To find the thickness of a hydrogen-capped film with (10-10) faces at which SiC (wurtzite) attains an ionisation energy of 5.120 eV, within 0.007 eV, we performed a series of r2SCAN+D4 calculations with VASP 6.6.1. The geometries underlying these results were relaxed with r2SCAN in a preceding step. Since runs are possible only at 5.3, 8, 10.7 and 13.3 Å, the answer is restricted to these values.

At 8 Å, the initial run gives 5.158 eV. The result lies above the target. Because one run alone does not indicate the direction of change, we carried out a second calculation at 13.3 Å, which yields 5.105 eV. The results at 8 Å and 13.3 Å enclose the target, and a run at 10.7 Å, between these two, gives 5.123 eV. The result is thus within the tolerance, and the search concluded after three runs in total.